Search over share of Ga replaced by Mg for a target lattice parameter c in AlGaPN (R3m)

At what share of Ga replaced by Mg does the lattice parameter c of AlGaPN (R3m) come to 17.7844 Å, within 0.0300 Å? To answer this, we carried out MACE-MPA-0 calculations with MACE 0.3.16. Only the settings 0, 7.69, 14.29 and 25 % are accessible in these calculations.

The first run, at 14.29 %, gives 18.1318 Å. This is too high, and a single run does not show in which direction to move, so a second run was made at 7.69 %. It gives 17.9662 Å.

A straight line through the last two runs reaches the target at about 0.4 %. The nearest available setting is 0 %, which gives 17.7941 Å. The result falls within the tolerance, which completes the search after three runs.